We want the mean nearest-neighbour distance of Rb3As (P6_3/mmc) to come to 3.599 Å, within 0.004 Å, and ask which thickness of a film with (0001) faces achieves this. The answer comes from PBE calculations in the unnamed code. The choice is restricted to 5.4, 10.9, 16.3 and 21.8 Å, since these are the only settings at which a run can be made.

At 16.3 Å, the starting point, the result is 3.607 Å.

We are above the target, and one run cannot show the way. A second run, at 10.9 Å, gives 3.627 Å.

Wrong direction, then. At 21.8 Å, on the other side, the result is 3.598 Å.

That is close enough to the target of 3.599 Å, so we stop.